# A search among crystals that contain aluminium for a given volume per atom

Using PBEsol in VASP 6.6.1, we calculate the volume per atom of 10 crystals that contain aluminium one by one until one reaches 25.68 Å³ within 0.60 Å³. The table lists the mean atomic mass of each candidate, which is already known.

| candidate | structure | mean atomic mass (u) |
|---|---|---|
| Li2LaAlO4 | C2/m | 30 |
| AlGa4Sb5 | R3m | 91 |
| Al2Ga3InP6 | R3 | 47 |
| ScAl4Ga2InO12 | P1 | 30 |
| Al2InAs3 | P3m1 | 66 |
| V4AlN3 | P6_3/mmc | 34 |
| TiAlAgPd | F-43m | 72 |
| AlB4As2N3 | Cm | 26 |
| Al2GaIn5As8 | Pm | 81 |
| AlBAs2 | R3m | 47 |

Earlier results for crystals that contain aluminium show that those with a higher mean atomic mass mostly have a larger volume per atom. This guides the choice of candidates. The first candidate is V4AlN3, and its volume per atom comes out as 10.10 Å³. The result falls short of the target. We therefore pick AlGa4Sb5, whose mean atomic mass is higher at 91 u, and obtain 28.71 Å³. A linear estimate from the last two results suggests a mean atomic mass of about 82 u. Among those left, Al2GaIn5As8 is nearest, at 81 u. Its result is 26.06 Å³. This crystal meets 25.68 Å³, and the search concludes.